**A search for a wanted ionisation energy among films with (11-20) faces**

There are 12 films with (11-20) faces to choose from. The aim is an ionisation energy of 4.8 eV, within 0.1 eV. Candidates are calculated one after the other with PBE in GPAW. The crystal structures had been relaxed beforehand with a different method, PBEsol. For each candidate, earlier calculations provide the band gap. The table collects these values.

| candidate | crystal structure | film | band gap (eV) |
|---|---|---|---|
| In2TlP3(11-20) | P3m1 | 8.4 Å | 1.08 |
| GaInSb2(11-20) | – | 9 Å, Sb at the surface | 0.95 |
| Al2InAs3(11-20) | P3m1 | 8.2 Å | 1.14 |
| Si(11-20) | P6_3/mmc | 3.8 Å, H-capped | 3.07 |
| Cd2PI(11-20) | P3m1 | 4.3 Å | 2.37 |
| GaAlN2(11-20) | P3m1 | 4.7 Å | 1.65 |
| NaBiSeS(11-20) | R3m | 6.1 Å | 0.72 |
| CdHgTeSe(11-20) | P3m1 | 4.5 Å | 1.97 |
| InAuTe2(11-20) | R3m | 4.5 Å | 1.38 |
| GeSe(11-20) | R3m | 3.9 Å | 1.04 |
| KMgAs(11-20) | P6_3mc | 8.9 Å | 0.57 |
| MgZn2Te3(11-20) | P3m1 | 6.5 Å | 1.80 |

For films with (11-20) faces, earlier results link band gap and ionisation energy. When the band gap is larger, the ionisation energy is mostly higher as well. This guides the search.

We start with In2TlP3(11-20). The calculation gives 5.1 eV. Since the result is too high, the next candidate has a smaller band gap. It is NaBiSeS(11-20), whose band gap is 0.72 eV. The calculation gives 4.6 eV. A straight line through the last two results puts the target at a band gap of about 0.86 eV. Among the remaining candidates, GaInSb2(11-20) comes nearest, at 0.95 eV. It gives 4.8 eV. The value meets the target of 4.8 eV. The search ends with this crystal.